**Screening crystals of space group Pm-3m that contain nitrogen for a chosen lattice parameter a**

This section searches 10 crystals of space group Pm-3m that contain nitrogen for a lattice parameter a of 4.175 Å, within 0.020 Å. Each candidate is calculated in turn with PBE in GPAW.

The mean atomic mass is known for all candidates. The table lists it.

```
candidate	mean atomic mass (u)
YIn3N4	61.17
Sc3InN	52.74
Sc3AlN	35.17
TaNb3N4	64.46
Hf3TiN4	79.92
Sc3GaN	43.72
YAl3N4	28.23
TiCr3N4	32.49
Sc3TlN	70.65
Sr3BiN	97.17
```

Within crystals of space group Pm-3m that contain nitrogen, the lattice parameter a is mostly larger where the mean atomic mass is higher. This rule from earlier results directs the search. Hf3TiN4 is calculated first. It gives 4.493 Å. Too high a value calls for a lower mean atomic mass. The next candidate is Sc3InN, at 52.74 u. The result is 4.464 Å. This result is too high. A crystal with a lower mean atomic mass is therefore next. This is TiCr3N4, with a mean atomic mass of 32.49 u. It gives 4.183 Å. The tolerance is met. The search ends after three runs.